To find a crystal with an ionisation energy of 5.210 eV (within 0.080 eV) among 12 films with (001) faces that contain selenium, I ran PBE calculations in GPAW 26.7.0, one candidate after another. The table below gives the mean nearest-neighbour distance for each candidate, taken from earlier calculations.

\begin{tabular}{lrrr}
\hline
candidate & crystal structure & film & mean nearest-neighbour distance (Å) \\
\hline
BaSe(001) & rock salt & 16.7 Å & 3.289 \\
KNaSe(001) & Pnma & 8.8 Å & 2.966 \\
Si5Se2O8(001) & – & 9 Å, Se at the surface & 1.697 \\
Bi2Se3(001) & Pnma & 5.7 Å & 2.694 \\
CsBSe3(001) & P2\_1/c & 6.1 Å & 2.326 \\
PtSnSe(001) & P2\_13 & 9.5 Å & 2.523 \\
CaSe(001) & rock salt & 14.9 Å & 2.950 \\
Mg2TeSe(001) & – & 12 Å, Se at the surface & 2.721 \\
ZrGeSeO3(001) & – & 11 Å, Se at the surface & 1.960 \\
Ti3Se2O4(001) & – & 7 Å, Se at the surface & 2.047 \\
PbSe(001) & rock salt & 15.5 Å & 2.972 \\
Ge5Se2O8(001) & – & 9 Å, Se at the surface & 1.835 \\
\hline
\end{tabular}

For films with (001) faces that contain selenium, previous results suggest that where the mean nearest-neighbour distance is larger, the ionisation energy is mostly lower. I let that guide the search.

The first candidate was PbSe(001), with an ionisation energy of 4.528 eV. That is too low, so the next candidate had a smaller mean nearest-neighbour distance: Bi2Se3(001), at 2.694 Å. It gave 5.194 eV. So this is the crystal in question, and the search ended after two runs.